For La2O3 (P-3m1), we look for the biaxial strain in the (10-10) plane that brings the volume per atom to 16.553 Å³, within 0.020 Å³. Each run uses PET-OMat-S in UPET. The runs are limited to -0.75, 0, +0.75 and +1.5 %, and nothing in between.

Running first at 0 %, we get 16.591 Å³.

Right now we are too high. Here the physics helps: stretching a crystal usually gives it more volume. That points us to -0.75 %, which gives 16.499 Å³. Here the search runs out of settings. 16.553 Å³ sits between what -0.75 % and 0 % give, and those two are neighbours, but each falls outside the tolerance. The best we have is 0 % at 16.591 Å³. A straight line between their results crosses 16.553 Å³ near -0.31 %.